## Reaching a target maximum atomic spin moment in MnCoNi5Pt (Pmmm) by varying the biaxial strain in the (001) plane

The question: at which biaxial strain in the (001) plane does the maximum atomic spin moment of MnCoNi5Pt (Pmmm) reach 3.264 μB, within 0.006 μB? Calculations with PBE in VASP 6.6.1 answer it. Runs are available only at -1.5, -1, -0.5 and 0 %.

The search starts at 0 %, which gives 3.333 μB.

The search starts at the edge of the range of settings. That first value is already too high. So every remaining candidate lies on one side. Next comes −0.5 %. The result is 3.305 μB.

A straight line through the last two runs reaches the target at about −1.23 %. The nearest available setting is −1 %. It gives 3.276 μB.

The direction was correct. The step was too short. At −1.5 %, further along, the value is 3.246 μB.

The target, 3.264 μB, falls between the results for −1.5 % and −1 %. These two settings are neighbours. Neither run comes within the tolerance. −1 % is closest, with 3.276 μB. Linear interpolation puts the target at about −1.20 %.